Search among crystals that contain lead for a given maximum zone-centre phonon frequency without LO shift

Target for this search: a maximum zone-centre phonon frequency without LO shift of 108.9 cm⁻¹, within 20.0 cm⁻¹, among 8 crystals that contain lead. The candidates are calculated one by one with HSE06 in the unnamed plane-wave code.

The candidates and their bulk modulus, as obtained in earlier calculations, are as follows.

```
candidate         structure  bulk modulus (GPa)
PbS               rock salt                57.3
PtPb2              fluorite                79.6
V6SnPb                 Pm-3               181.5
ZrPb2                  Cmcm                79.8
AuPb              NiAs type                66.5
CaPbO3                  R-3               119.9
SrPbO3     cubic perovskite               134.3
FeCo2Pb             Heusler               105.1
```

Earlier results for crystals that contain lead show that those with a higher bulk modulus mostly have a higher maximum zone-centre phonon frequency without LO shift. This trend guides the choice of candidates here. First, PbS was calculated, giving 36.4 cm⁻¹. As the value is too low, the search moved to a higher bulk modulus, choosing PtPb2 (79.6 GPa). The calculation gave 101.6 cm⁻¹. This identifies the crystal in question, and no further candidates were examined.